Goal: which of 10 films with (11-20) faces has an ionisation energy of 5.339 eV, within 0.050 eV? Ionisation energy calculated one candidate at a time, with HSE06 in VASP. Before these runs, all structures were relaxed with PBE.

Earlier calculations give the band gap of each candidate. They are listed below.

```
candidate	crystal structure	film	band gap (eV)
B2PN(11-20)	R3m	8.7 Å	1.2
ZnHgSeS(11-20)	P3m1	8.3 Å	2.2
CuAgCl2(11-20)	P3m1	7.9 Å	2.9
InCuSeS(11-20)	R3m	8.0 Å	1.2
GaAlSb2(11-20)	R3m	6.6 Å	0.6
InAlN2(11-20)	P3m1	6.7 Å	2.1
AlInCdO4(11-20)	R3m	6.7 Å	2.6
Li2Ga2TeSe3(11-20)	–	8 Å, Te at the surface	2.1
AlCuO2(11-20)	P6_3/mmc	7.2 Å	2.9
Cd3SeS2(11-20)	P3m1	6.4 Å	2.6
```

Earlier results on films with (11-20) faces: band gap and ionisation energy mostly rise together. A larger band gap usually means a higher ionisation energy. This guides which candidate to try.

Started with Li2Ga2TeSe3(11-20). Got 6.273 eV.

Over target, so smaller band gap next. Candidate B2PN(11-20), band gap 1.2 eV. Result: 5.325 eV.

This is the one. We stop here.